I went looking among 14 crystals that contain zinc for one with an elastic constant C12 of 73.83 GPa (tolerance 1.00 GPa), running UPET 0.3.1 with PET-OMat-S+D3(BJ) on one candidate after another.

From earlier calculations, the volume per atom of each candidate is already known:

| candidate | structure | volume per atom (Å³) |
|---|---|---|
| ZnCd6S7 | I-4m2 | 24.300 |
| Zn4P2IBr | P3m1 | 24.326 |
| Zn3CdTe2SeS | P3m1 | 26.023 |
| Zn3CdSeS3 | R3m | 21.578 |
| ZnPbTe2 | P6_3mc | 34.090 |
| Zn3CdO4 | P-4m2 | 13.131 |
| Zn4TeSe3 | P-43m | 24.030 |
| MgZn2CdSe4 | P3m1 | 24.934 |
| Zn3Cd2SeS4 | R3m | 22.318 |
| Zn2TeSe | R3m | 25.423 |
| Zn5Te3Se2 | I-4m2 | 25.932 |
| Zn3HgSeS3 | P3m1 | 21.759 |
| Zn3BeSeS3 | R3m | 18.695 |
| Zn3CdCl8 | R-3m | 22.300 |

I chose with one rule in mind: for crystals that contain zinc, earlier results show the volume per atom and the elastic constant C12 mostly move in opposite directions, so a larger volume per atom points to a lower elastic constant C12. The first crystal I calculated was ZnPbTe2, which gave 21.65 GPa. As the last result was too low, the search moved to a smaller volume per atom and took Zn3BeSeS3 (18.695 Å³), giving 51.48 GPa. Too low. Next I took Zn3CdO4, whose volume per atom is smaller (13.131 Å³), and got 73.67 GPa. That makes this the crystal I was after, matching 73.83 GPa closely enough.